At what thickness of a film with (0001) faces does the band gap of Li3Bi (P6_3/mmc) reach 0.599 eV, to within 0.020 eV? This is answered with a series of PBEsol calculations in GPAW 26.7.0. The workflow supports runs at the following settings only: 4.2, 8.5, 12.7 and 16.9 Å.

We start at 12.7 Å, which gives 0.689 eV. The value is above the target. With only one point, the direction is not yet known, so the next run is at 4.2 Å, giving 0.926 eV. Since the result moved away from the target, 16.9 Å, on the opposite side, is tried next and gives 0.588 eV. This meets the target of 0.599 eV within the tolerance, which concludes the search.

The following table records each of the runs in turn, from first to last.

```
thickness (Å)	band gap (eV)
12.7	0.689
4.2	0.926
16.9	0.588
```